The Poisson's ratio of Cd3HgTe3S (R3m) should come to 0.346, within 0.003. I search over the share of Te replaced by Se, with PET-OMat-S+D3(BJ) in UPET. My choice is limited to 0, 33.3, 66.7 and 100 %.

At 0 % the result is 0.341. I started at one end of the available settings and the value was too low. Every remaining setting lies on one side. With 66.7 % the value is 0.369.

Bracketed by 0 % and 66.7 %. I try 33.3 %, which lies between, and get 0.356. There is no setting to report. The target sits between the results for the adjacent settings 0 % and 33.3 %, and neither is close enough. Of the two, 0 % is closer (0.341). On a straight line between them, 0.346 corresponds to about 11 %.